I looked for the biaxial strain in the (001) plane at which MnCdPI (Cm) has an in-plane stress of -1.2 GPa, allowing 0.1 GPa either way, and used PBEsol in GPAW for every run. The settings are limited to -2, -1, +1 and +2 %, so any run has to use one of them.

The first run, at +1 %, gave 0.4 GPa. The current value is too high. More stretching needs more tensile stress, so I chose -2 % as the next setting. It gave -1.2 GPa. Since this lies within the tolerance, no further runs were needed. The search took two runs in total.